Calculations with evGW@r2SCAN, carried out in VASP 6.6.1, are used to find the pressure at which MgTe (P4_2/mnm) has a minimum direct gap of 4.55 eV, to within 0.01 eV. The crystal structures had previously been relaxed with r2SCAN. At settings other than 0, 0.5, 1 and 1.5 GPa, no runs could be done.

The calculation at 0 GPa serves as a starting point and gives 4.41 eV. The value from the first run is too low, and that run used the extreme setting. Accordingly, the search continues on the one remaining side with 1 GPa, which gives 4.51 eV.

By a linear estimate based on the last two runs, the target lies at about 1.40 GPa. The next run is therefore at 1.5 GPa, with the result 4.55 eV. The result therefore agrees with the target of 4.55 eV within the tolerance, and no further run is needed.